The mean nearest-neighbour distance of MgTe (wurtzite) as a function of thickness of a film with (11-20) faces

We seek the thickness of a film with (11-20) faces for which the calculated mean nearest-neighbour distance of MgTe (wurtzite) equals 2.7427 Å within 0.0001 Å. All runs use PET-MAD-S 1.6 in UPET. Runs can be carried out at 6.8, 9.1, 11.4 and 13.7 Å, and at no other setting.

A first calculation at 11.4 Å gives 2.7552 Å. The value is too high. To learn which way it moves, a second run is made at 6.8 Å, and the result is 2.7427 Å. This meets the target: at 6.8 Å, the value is 2.7427 Å. The search took two runs.